Which of 12 crystals of space group P3m1 has a band gap of 2.101 eV, within 0.090 eV? The band gap is calculated with LDA in GPAW 26.7.0, one candidate at a time. All structures entered the calculations already relaxed, the relaxation having been done with r2SCAN. For each candidate, the mean atomic mass is available in advance, as shown here.

```
candidate    mean atomic mass (u)
SiGe4Sn8Pb3                   118
Ga5BSb2N4                      55
Ga2InSbAs2                     88
ScGaN2                         36
NbSi2C3                        31
Ge3Pb                         106
SiC2                           17
Al5InP6                        36
Ga2BSbAs2                      70
MgZnTe2                        86
GaIn5P6                        69
Si2GeSnO8                      31
```

For crystals of space group P3m1, earlier work suggests a general tendency: where the mean atomic mass is higher, the band gap is mostly smaller. The search makes use of this.

Calculated first, SiGe4Sn8Pb3 has a band gap of 0.000 eV. Too low, then. Moving to a lower mean atomic mass leads to ScGaN2 (36 u), for which the calculation returns 2.144 eV. With this value close to 2.101 eV, the search has found its crystal after two runs.